Picking out one of the phosphorus-doped crystals by its substitution energy

The task is to pick, from 13 phosphorus-doped crystals, one with a substitution energy of 2.1 eV, allowing 0.2 eV either way. The substitution energy of each candidate is calculated with SevenNet-l3i5 in SevenNet, one at a time. The table below lists the change in volume per atom for each candidate, taken from earlier calculations.

```json
[
  {"candidate": "ThB2C", "crystal structure": "R-3m", "defect": "P-doped, cell of 24 atoms", "change in volume (%)": 2.58},
  {"candidate": "HfO2", "crystal structure": "P2_1/c", "defect": "P-doped, cell of 24 atoms", "change in volume (%)": 1.93},
  {"candidate": "Si7Ge", "crystal structure": "R3", "defect": "P-doped, −1.5% biaxial strain in the (0001) plane, cell of 32 atoms", "change in volume (%)": -0.30},
  {"candidate": "Mg2Zn2Se3S", "crystal structure": "P3m1", "defect": "P-doped, cell of 32 atoms", "change in volume (%)": 0.90},
  {"candidate": "GaN", "crystal structure": "zinc blende", "defect": "P-doped, cell of 32 atoms", "change in volume (%)": 3.52},
  {"candidate": "BAs", "crystal structure": "zinc blende", "defect": "P-doped, cell of 54 atoms", "change in volume (%)": -0.59},
  {"candidate": "Ga2Ag2TeS3", "crystal structure": "C2", "defect": "P-doped, cell of 32 atoms", "change in volume (%)": 0.11},
  {"candidate": "SiO2", "crystal structure": "P1", "defect": "P-doped, cell of 24 atoms", "change in volume (%)": 1.61},
  {"candidate": "SiGe", "crystal structure": "C2/m", "defect": "P-doped, cell of 32 atoms", "change in volume (%)": 0.07},
  {"candidate": "NaCNO", "crystal structure": "R3m", "defect": "P-doped, cell of 32 atoms", "change in volume (%)": 4.05},
  {"candidate": "Zr3InN2", "crystal structure": "P6_3/mmc", "defect": "P-doped, cell of 36 atoms", "change in volume (%)": 2.06},
  {"candidate": "C", "crystal structure": "diamond", "defect": "P-doped, cell of 32 atoms", "change in volume (%)": 3.89},
  {"candidate": "SiC", "crystal structure": "wurtzite", "defect": "P-doped, cell of 36 atoms", "change in volume (%)": -0.36}
]
```

For phosphorus-doped crystals, earlier results show that the change in volume per atom and the substitution energy mostly rise together, so that a larger change in volume per atom goes with a higher substitution energy. We used this trend to pick the next candidate.

We begin the search with P-doped SiC and obtain a substitution energy of 0.9 eV. Since we are below the target, we look for a larger change in volume per atom. For P-doped Ga2Ag2TeS3 it is 0.11 %, and the result is 1.0 eV. That is too low. The next candidate should have a larger change in volume per atom, so we choose P-doped Mg2Zn2Se3S, with 0.90 %, and obtain 2.3 eV. That matches the target of 2.1 eV, and so this crystal is the one sought. The search took three runs in total.